This section locates the biaxial strain in the (100) plane at which the calculated mean nearest-neighbour distance of K2PdCl4 (P4/mmm) equals 2.5685 Å, within 0.0010 Å. All runs use PBEsol in VASP. Runs can be carried out only at 0, +1.2, +2.4 and +3.6 %, with no intermediate settings.

The first run, at 0 %, gives 2.5551 Å. The value obtained so far is too low. It is known that stretching a crystal usually moves its atoms apart, so the search moves to +1.2 % and obtains 2.5620 Å. Linear estimation from the two latest runs gives about +2.3 %. The nearest available setting is +2.4 %, which returns 2.5692 Å. The search is complete after three runs, since this value matches the target within the tolerance.